Tuning the minimum direct gap of CsF (rock salt) through the biaxial strain in the (001) plane

We now ask at which biaxial strain in the (001) plane the minimum direct gap of CsF (rock salt) reaches 5.58 eV, to within 0.01 eV, and we answer this with calculations using PBEsol in Elk. Before these calculations were made, the crystal structures had been relaxed with a different method, r2SCAN. Here the choice is limited: a run can be performed at 0, +0.75, +1.5 and +2.25 %, and at no other setting.

Our first run is made at 0 % and returns 5.66 eV. The first run was made at one end of the range of settings, and its value came out too high. Only settings on one side of it are left to try, so we turn next to +1.5 %, which gives 5.50 eV. Fitting a straight line to the last two points, we expect the target at about +0.75 %, so the next run is at +0.75 %, the nearest available setting. It yields 5.58 eV. That falls within the tolerance, so no further runs are needed, and the search is complete after three runs.